### Locating, among crystals of space group R3, a crystal of given elastic constant C12

Among 13 crystals of space group R3, I looked for one with an elastic constant C12 of 144.2 GPa within 2.0 GPa, calculating the elastic constant C12 with rigid-ion Morse in LAMMPS for one candidate at a time. Earlier calculations provide the volume per atom for each of the candidates. These values are collected in the table below.

```
candidate,volume per atom (Å³)
Zr2CoNiO6,11.87
ZrTiCoNiO6,11.15
SrSc2TiO6,12.53
ScAl3O6,9.22
BaFe2SnO6,12.21
MgZnSi2O6,9.16
MgTiZnSnO6,10.89
Zr2FeCuO6,11.36
TiCo2SnO6,11.04
MgZnGe2O6,9.83
Mg2ZrSiO6,10.53
MgZnSn2O6,11.34
ZrMn2GeO6,11.17
```

I chose candidates using a trend seen in earlier results for crystals of space group R3: those with a larger volume per atom mostly have a lower elastic constant C12.

I started the search with MgZnSn2O6, whose elastic constant C12 came out as 115.1 GPa. That is too low. Moving to a smaller volume per atom, I calculated MgZnGe2O6, whose volume per atom is 9.83 Å³, and found 147.9 GPa. The value exceeds the target. I therefore chose a candidate with a larger volume per atom, namely Mg2ZrSiO6 (10.53 Å³), and obtained 143.6 GPa. This agrees with 144.2 GPa within the tolerance, so no further candidates needed to be examined.